The task is to find the pressure that brings the mean nearest-neighbour distance of Li2GaAu (F-43m) to 2.60 Å within 0.01 Å. I use MS2 in VASP for each run. For the calculations, I am limited to 0, 5, 10 and 15 GPa.

I start at 0 GPa, which gives 2.66 Å. So far the value is too high. From physics, pressure usually brings the atoms closer together. I therefore continue with 5 GPa, and the result is 2.60 Å. I am now within the tolerance of the target and stop after two runs.